### Searching crystals that contain indium for a crystal with a given volume per atom

We search 13 crystals that contain indium for one with a volume per atom of 12.4 Å³, within 0.5 Å³, and calculate the volume per atom with LAK in VASP 6.6.1 for one candidate at a time.

Each candidate comes with a known mean atomic mass, listed below.

| candidate | structure | mean atomic mass (u) |
|---|---|---|
| In2O3 | R-3c | 55.53 |
| InBN2 | P3m1 | 38.41 |
| AlInP2 | P-4m2 | 50.94 |
| NbIn2SbO8 | P2 | 47.69 |
| Sc2InN3 | C2/m | 41.13 |
| InN | wurtzite | 64.41 |
| InAgO2 | R-3m | 63.67 |
| Lu2ScInN4 | I-4m2 | 70.72 |
| CuInS2 | P-4m2 | 60.62 |
| In3Pd8Sn | P-6m2 | 109.54 |
| Ga4InP5 | I-4m2 | 54.86 |
| In4SbAsP2 | R3m | 89.74 |
| InAlN2 | P3m1 | 42.45 |

Among crystals that contain indium, a higher mean atomic mass mostly goes with a larger volume per atom, according to earlier results. The search uses this to pick candidates.

Our first calculation, for InAlN2, yields a volume per atom of 13.2 Å³. The last value lies above the target, so the next candidate needs a lower mean atomic mass. We choose InBN2 (38.41 u), which gives 10.9 Å³. The result is too low, so we move to a crystal with a higher mean atomic mass: Sc2InN3, with 41.13 u. It gives 12.1 Å³. The result for Sc2InN3, 12.1 Å³, meets the target of 12.4 Å³, so we stop here.